Aim: find the biaxial strain in its plane at which HfS3 (single layer) has a band gap of 2.100 eV, within 0.005 eV. The runs use HSE06 in VASP 6.6.1. These runs used structures relaxed previously with r2SCAN. Runs can only be done at 0, +0.8, +1.6 and +2.4 %. Nothing in between is available.

Starting at 0 %, the result is 2.001 eV. Value too low on the first run, at the limit of the range. With only one side left to try, +1.6 % is the obvious next step. It returns 2.069 eV. By a linear estimate the target sits at about +2.33 %, so the next run is at the nearest available setting, +2.4 %. Result: 2.101 eV. Inside the tolerance, so no further runs are needed. Three runs in all.